Which of these 10 crystals that contain magnesium has a band gap of 1.5 eV, to within 0.2 eV? To find out, we calculate the band gap for one candidate at a time, using HSE06@PBE in GPAW. Before these calculations, the crystal structures had been relaxed with r2SCAN. Before we start, it helps to look at the known mean atomic mass of each candidate, listed below.

| candidate | mean atomic mass (u) |
|---|---|
| MgZn5Al4N8 (C2) | 31.73 |
| MgZnCd2Se4 (Amm2) | 78.80 |
| Mg2Cd3Sn3O8 (C2) | 54.37 |
| CaMgHN (I-4m2) | 19.85 |
| CaMgF4 (P4/mmm) | 23.40 |
| CaMg2ZnCd2S6 (Cm) | 47.60 |
| Sr2MgSi2O7 (P-42_1m) | 30.64 |
| MgHg2S3 (P3m1) | 86.94 |
| NaMgSb (P4/nmm) | 56.35 |
| MgCd5SeS5 (Cm) | 68.80 |

Earlier calculations on crystals that contain magnesium show a trend that guides our choice: crystals of this kind with a higher mean atomic mass mostly have a smaller band gap.

1. The first candidate is MgZn5Al4N8. Its band gap comes out as 2.6 eV.
2. The result is above the target. Moving to a higher mean atomic mass leads to Mg2Cd3Sn3O8, whose mean atomic mass is 54.37 u. The calculation gives 1.4 eV.

We can stop here: this crystal meets the target of 1.5 eV.